**Matching a target maximum zone-centre phonon frequency without LO shift among crystals of space group Cm**

To find which of 9 crystals of space group Cm came to a maximum zone-centre phonon frequency without LO shift of 286.25 cm⁻¹, within 10.00 cm⁻¹, candidates were calculated singly in UPET with PET-OMat-S. The following table lists the volume per atom of every candidate, as obtained in earlier calculations.

```
candidate     volume per atom (Å³)
Y3AlInN5                    13.558
Al2In4Sb3As3                30.686
Ge7Te3Se3S                  25.476
Zr2TaCo3                    15.875
VW4Si7Ge3                   14.048
GePb6C5                     21.208
Al3Ga2As2N3                 14.978
Al5Co4Au                    13.674
TaAl6Cu2Mo2                 14.980
```

Earlier results for crystals of space group Cm showed that those with a larger volume per atom mostly had a lower maximum zone-centre phonon frequency without LO shift, and this guided the choice of candidates.

The first candidate was TaAl6Cu2Mo2, whose maximum zone-centre phonon frequency without LO shift came out as 361.37 cm⁻¹. Too high. The search moved to a larger volume per atom and chose Zr2TaCo3, at 15.875 Å³, which gave 284.93 cm⁻¹. This was the crystal sought, and the search ended after two runs.